### Adjusting the band gap of GeO2 (rutile) by varying the biaxial strain in the (001) plane

A search was made for the biaxial strain in the (001) plane at which the band gap of GeO2 (rutile) equals 1.608 eV to within 0.009 eV, using PBEsol as implemented in VASP. Only the settings -1, -0.5, 0, +0.5 and +1 % can be examined, as the runs are restricted to these values.

The first calculation, at 0 %, gives 1.561 eV. The result lies below the target. To find out which way to go, a further run at +0.5 % was performed, which gives 1.514 eV. From the last two runs, a linear estimate puts the target at roughly -0.50 %. The closest setting that can be used is -0.5 %, where the value is 1.607 eV. This is close enough to the target of 1.608 eV, and the search ended after three runs.